The question was at which biaxial strain in the (001) plane SiC (rock salt) would have a maximum zone-centre phonon frequency without LO shift of 455.81 cm⁻¹, to within 6.00 cm⁻¹. Calculations with PET-MAD-S 1.6 in UPET 0.3.1 were used to answer it. For this question, the available settings were 0, +1, +2 and +3 %, and each run used one of these values.

I started at 0 %, which gave 407.94 cm⁻¹. The value from the first run was too low, and that run had been made at one end of the range of settings. This left only settings on one side, and of these +1 % was run next, giving 453.34 cm⁻¹. This was within the tolerance of the target, so the search ended.